Among 9 films that contain selenium, we look for one whose electron affinity comes to 4.1 eV, with a tolerance of 0.1 eV. We compute the electron affinity candidate by candidate, using PBEsol in VASP.

Earlier calculations supply the band gap for all candidates, and I list them here.

```
candidate	crystal structure	film	band gap (eV)
Pb5Te2Se3(100)	C2/m	19.1 Å	0.639
Mg3Hg2SeS4(11-20)	R3m	6.2 Å	1.718
ZnCdHgSe3(11-20)	P3m1	6.3 Å	1.262
ZrHfSe4(100)	I-4m2	10.5 Å	0.471
Sr5TeSe4(100)	I4/m	5.0 Å	2.439
CdPbTeSe(11-20)	P3m1	9.2 Å	1.316
Cd5Se2S3(11-20)	R3m	8.4 Å	1.538
ZnCdSe2(010)	Cm	6.2 Å	1.910
GeSe(11-20)	R3m	15.7 Å	0.477
```

For films that contain selenium, earlier results link a larger band gap to a smaller electron affinity in most cases, and this guides the choice.

1. Our first calculation treats Sr5TeSe4(100) and gives an electron affinity of 2.1 eV.
2. Because the result is too low, we move to a smaller band gap and choose Pb5Te2Se3(100) (0.639 eV). Its result is 4.1 eV.

This matches 4.1 eV within the tolerance, so the search ends here after two runs.